Calculations with PBEsol in SIESTA, one candidate at a time, are used to find which of 11 films that contain tantalum has a density of states near the Fermi level of 0.645 states/eV per atom, allowing 0.040 states/eV per atom.

The table below gathers the mean nearest-neighbour distance of each candidate, taken from earlier calculations.

| candidate | crystal structure | film | mean nearest-neighbour distance (Å) |
|---|---|---|---|
| TaWMo(010) | Fmm2 | 9.2 Å | 2.71 |
| Hf3Ti2Ta4(100) | – | 7 Å, Ta at the surface | 2.82 |
| TiTaNi2Si4(001) | – | 10 Å, Ta at the surface | 2.35 |
| TiTaSi4(001) | – | 9 Å, Ta at the surface | 2.54 |
| TaP(11-20) | WC type | 10.0 Å | 2.48 |
| Ta2Al3Ga3(100) | – | 8 Å, Ga at the surface | 2.69 |
| Ti2Ta(11-20) | – | 9 Å, Ta at the surface | 2.71 |
| TaNbCN(010) | Pmm2 | 11.0 Å | 2.14 |
| TaAlNiRu(110) | P4mm | 6.3 Å | 2.54 |
| TaHgS2(11-20) | R-3m | 9.9 Å | 2.48 |
| TaAl3(100) | – | 8 Å, Al at the surface | 2.70 |

The choice is guided by a trend seen in earlier results for films that contain tantalum: those with a larger mean nearest-neighbour distance mostly have a higher density of states near the Fermi level as well.

1. To start with, TaP(11-20) is calculated and gives 0.481 states/eV per atom.
2. That is too low, so the next candidate should have a larger mean nearest-neighbour distance: TiTaSi4(001), with 2.54 Å. It gives 0.666 states/eV per atom.

That falls inside the tolerance, so this is the crystal the search set out to find.